The task in this entry is to find the biaxial strain in the (001) plane at which the volume per atom of Si4SnC (Imm2) comes to 18.12 Å³, with a tolerance of 0.04 Å³. I use r2SCAN in VASP. Calculations can be done at -3.6, -2.4, -1.2 and 0 % and at no other settings.

The first run, at 0 %, gives 18.52 Å³. With the value too high at this point, I use the fact that stretching a crystal usually gives it more volume. Accordingly I run -2.4 % next, which gives 18.04 Å³. Since -2.4 % and 0 % bracket the target, I try -1.2 %, which lies between them, and get 18.26 Å³. I end the search without a match. Between -2.4 % and -1.2 %, two neighbouring settings, the result passes 18.12 Å³, yet both fall outside the tolerance. Of the two, -2.4 % comes closest with 18.04 Å³. Interpolating linearly, I place the target at about -2.0 %.